Using PBE in VASP, runs at several settings of the biaxial strain in the (001) plane are made until the strain normal to the plane of ZrTiSn2O6 (Amm2) lies within 0.2 % of 1.7 %. Calculations are available only at -1.5, -0.75, +0.75 and +1.5 %.

The first run, at +1.5 %, gives -1.5 %. So far the value is too low. The next setting, -0.75 %, is chosen on the side indicated by the fact that a crystal that is stretched in a plane usually gets thinner across it, and it gives 0.8 %.

From a linear estimate through the last two points, the target lies at about -1.63 %. The run at the nearest available setting, -1.5 %, gives 1.6 %. The result lies within the tolerance, so the search stops here.